Using LDA in the unnamed plane-wave code, we searched for the pressure at which the volume per atom of SiO2 (P3_221) came to 12.09 Å³, within 0.06 Å³. Runs were possible only at the settings -2, 0, 0.9, 2.1 and 4.5 GPa, so the calculations were limited to these values.

At 0 GPa, the first calculation gave 12.22 Å³. At this point the value was too high. From physics, pressure lowers the volume per atom. Following this, 2.1 GPa was run next and gave 11.61 Å³. Since the target fell between the values at 0 GPa and 2.1 GPa, I chose 0.9 GPa, which lies between them. This gave 11.93 Å³. The search stopped with no setting inside the tolerance. Between the neighbouring settings 0 GPa and 0.9 GPa the result passed 12.09 Å³, but neither point was near enough. The closest was 0 GPa, which gave 12.22 Å³. Drawing a straight line between the two results gave roughly 0.40 GPa for the target.